This search looked among 12 crystals that contain antimony for one with a bulk modulus of 74.00 GPa, within 2.00 GPa. Candidates were calculated one after another using PET-OMAD-S+D3(BJ) in UPET. Values of the mean nearest-neighbour distance were available from earlier calculations for all candidates. They are collected in the table below.

```
candidate           mean nearest-neighbour distance (Å)
AlB3SbAs3 (R3m)                                   2.166
Ca3Ag3SbAsP (P-6)                                 2.744
GaAlSb2 (P-4m2)                                   2.623
In4GeSb2Te (I-42m)                                2.673
AlGa4Sb5 (R3m)                                    2.615
AlGaInSbAs2 (C2)                                  2.506
Al2In2SbAs2P (P1)                                 2.461
Bi2Sb2Te2Se3S (Cm)                                2.813
Ga2In2SbAsP2 (Cm)                                 2.446
Al3InSb2As2 (Fmm2)                                2.521
Ir2SbAsS2 (P2_1)                                  2.375
Al2GaSbAs2 (I-4m2)                                2.478
```

Candidates were chosen using a trend seen in earlier results for crystals that contain antimony, where a larger mean nearest-neighbour distance mostly came with a lower bulk modulus.

The first calculation, for Ir2SbAsS2, gave a bulk modulus of 170.04 GPa. To bring the value down, a larger mean nearest-neighbour distance was needed. Bi2Sb2Te2Se3S, with a mean nearest-neighbour distance of 2.813 Å, came next and gave 46.27 GPa. A linear estimate from the last two results placed the target near a mean nearest-neighbour distance of 2.715 Å. The closest remaining candidate was Ca3Ag3SbAsP, at 2.744 Å, which gave 74.43 GPa. With this, the crystal matching 74.00 GPa had been found, after three runs.